# Search for a chosen interlayer binding energy among sheets that contain selenium

Calculations with PBE+D3(BJ) in GPAW 26.7.0 search 9 sheets that contain selenium for an interlayer binding energy of 0.401 J/m², within 0.010 J/m². One candidate is calculated at a time. The layer spacing of every candidate is known from earlier calculations. It is listed in the following table.

| candidate | form | layer spacing (Å) |
|---|---|---|
| PtTeSe | parallel, Te over Te | 4.993 |
| TaSe2 | turned 180°, Se over Ta | 6.366 |
| ScGeSbSe4 | turned 180°, Se over Se | 13.382 |
| BiSbSe3 | parallel, Se over a deeper Se | 9.478 |
| GeSe2 | turned 180°, Se over a deeper Se | 5.902 |
| VTeSe | turned 180°, Se over a hollow | 6.293 |
| MoSeS | turned 180°, S over Mo | 6.217 |
| Ga2TeSe | parallel, Te over Ga | 8.129 |
| NbTeSe | parallel, Se over Te | 7.061 |

For sheets that contain selenium, earlier results link a larger layer spacing with a lower interlayer binding energy in most cases. The choice of the next candidate followed this rule.

The search begins with PtTeSe, which gives 0.721 J/m².

The result is too high. The next crystal, BiSbSe3, has a larger layer spacing of 9.478 Å. It yields 0.403 J/m².

This is the crystal that was looked for. No further crystals were checked.